**CuAg2Sn (P3m1): determination of the pressure that yields a specified change in volume per atom**

For CuAg2Sn (P3m1), the pressure was sought at which the change in volume per atom equals -5.240 % to within 0.200 %, using VASP 6.6.1 with PBEsol. Only the settings 2, 4, 6 and 8 GPa can be used for the runs.

The first run, at 4 GPa, gave -3.781 %. Being above the target, this value calls for a second run to show which way to go. At 8 GPa, -6.808 % was obtained.

A linear estimate from the last two results places the target near 5.9 GPa. The closest available setting is 6 GPa, which gave -5.366 %. The required value of -5.240 % is reproduced within the tolerance. No further settings were tried.